Film height of Zr3Se2S4 (single layer) as a function of share of Zr replaced by Pt

At which share of Zr replaced by Pt does the film height of Zr3Se2S4 (single layer) reach 3.13 Å, within 0.03 Å? PBE calculations in VASP 6.6.1 answer this. The entries for this crystal cover 0, 33.3, 66.7 and 100 % and no other settings.

First run: 66.7 %, giving 2.95 Å. This is too low, and one run does not show which way to go, so a second run is made at 0 %. It gives 3.25 Å.

A straight line through the last two runs reaches the target at about 27 %. The nearest available setting, 33.3 %, gives 3.11 Å. This is within the tolerance of the target, and the search ends after three runs.